Target: a formation energy of -1.2669 eV/atom, within 0.1000 eV/atom. Candidates: 10 crystals that contain calcium. Each is calculated in turn with PBEsol in Quantum ESPRESSO. The table below gives the mean nearest-neighbour distance of every candidate. These values come from earlier calculations.

\begin{tabular}{lr}
\hline
candidate & mean nearest-neighbour distance (Å) \\
\hline
CaYMg4 (P-6m2) & 3.169 \\
Ca2LaNbO6 (Pmm2) & 2.042 \\
Ca2YPC (P4/mmm) & 2.576 \\
SrCa3Al6O13 (R3m) & 1.875 \\
CaRu2GeO6 (Fm-3m) & 2.091 \\
CaLi2ZrS4 (Pc) & 2.544 \\
SrCaTiMnO6 (Pmmm) & 2.042 \\
Ca2BiI (P3m1) & 3.112 \\
BaCa2As2 (Cmc2\_1) & 2.996 \\
Ca2LiReO6 (Fm-3m) & 2.036 \\
\hline
\end{tabular}

For crystals that contain calcium, mean nearest-neighbour distance and formation energy mostly rise together: a larger mean nearest-neighbour distance, a higher formation energy. This guides which candidate comes next. Ca2YPC is calculated first. It gives -0.4576 eV/atom. Too high. Next is a crystal with a smaller mean nearest-neighbour distance, CaRu2GeO6 at 2.091 Å. Result: -1.2305 eV/atom. This is the one that was looked for, with the target of -1.2669 eV/atom met.